The question was at which biaxial strain in the (110) plane the band gap of Pb5Te2SeS2 (I4mm) reaches 0.912 eV, within 0.005 eV. We answered it with HSEsol calculations in VASP. The crystal structures had been relaxed with r2SCAN before these calculations. The possible settings were 0, +0.8, +1.6 and +2.4 %, and runs were restricted to these.

A first run was made at 0 % and gave 0.875 eV. After the first run at the end of the range gave too low a value, the only settings left were on one side of it. We ran +0.8 % next. The result was 0.910 eV. It lay within the tolerance, and the search stopped there.